The task is to find the biaxial strain in the (100) plane at which SiO2 (C222_1) has a volume per atom of 16.567 Å³, within 0.070 Å³, using PBE calculations in VASP 6.6.1. Runs are possible at 0, +1, +2 and +3 %, and at no other settings.

Starting at +3 %, the calculation gives 17.013 Å³. The result so far is too high, and physics points the way: stretching a crystal usually gives it more volume. Moving accordingly to +1 % gives 16.143 Å³. The last two points, joined by a straight line, suggest about +2.0 %. Taking the nearest setting, +2 %, the result is 16.554 Å³. Close enough: the search is complete.